**Finding a target minimum direct gap among crystals of three elements**

Among 10 crystals of three elements, I searched for the one whose minimum direct gap is 5.5 eV, with a tolerance of 0.1 eV. I calculated the minimum direct gap for each candidate in turn using PBE0 in VASP 6.6.1. For the geometry of each crystal I used structures relaxed earlier with PBEsol. Before calculating anything, I listed the known mean atomic mass of every candidate.

| candidate | mean atomic mass (u) |
|---|---|
| Ga2CdSe4 (I-4) | 81.1 |
| MgHgS2 (P-4m2) | 72.3 |
| AuSbO2 (P3m1) | 87.7 |
| ScIn3O6 (R3) | 48.5 |
| ZrSi3O8 (C2/m) | 25.3 |
| Na6BiSb (P-6m2) | 58.6 |
| InBN2 (I-42d) | 38.4 |
| TiZnO3 (R-3) | 32.2 |
| CsPbCl3 (Amm2) | 89.3 |
| Cu3AsS3 (R3c) | 51.7 |

Among crystals of three elements, a higher mean atomic mass mostly goes with a smaller minimum direct gap, according to earlier results. This helped me decide which candidate to try.

The first candidate I calculated was AuSbO2, and its minimum direct gap came out as 3.0 eV. To bring the result up, I went to InBN2, which has a lower mean atomic mass (38.4 u). Its result was 3.8 eV. The value was too low. I therefore picked ZrSi3O8, with a lower mean atomic mass of 25.3 u, and got 5.7 eV. I drew a straight line through my last two results, which reaches the target at a mean atomic mass of roughly 26.7 u. I therefore chose TiZnO3, whose mean atomic mass is 32.2 u, and got 5.5 eV. I took this crystal as the answer, having made four runs.